The task: find, among 8 crystals of space group P-3m1, a crystal whose transverse speed of sound comes within 0.100 km/s of 3.639 km/s. SIESTA computes one candidate after the other with PW91. From earlier calculations, the mean nearest-neighbour distance of each candidate is known. The values are as follows.

| candidate | mean nearest-neighbour distance (Å) |
|---|---|
| KAgCl2 | 2.9179 |
| Sc2AlN3 | 2.1759 |
| Y2InN3 | 2.4146 |
| Mg2CdSb2 | 2.9381 |
| Mg3P2 | 2.6171 |
| MgZn2N2 | 2.1105 |
| Sc2InN3 | 2.2732 |
| MgHg2N2 | 2.3264 |

The search draws on a trend in earlier results for crystals of space group P-3m1. Those with a larger mean nearest-neighbour distance mostly show a lower transverse speed of sound. First up is Mg3P2, yielding 3.535 km/s. Since the value lies below the target, we choose Y2InN3 for its smaller mean nearest-neighbour distance, 2.4146 Å. Its result is 3.628 km/s. This crystal fits the target, and the search finishes after two runs.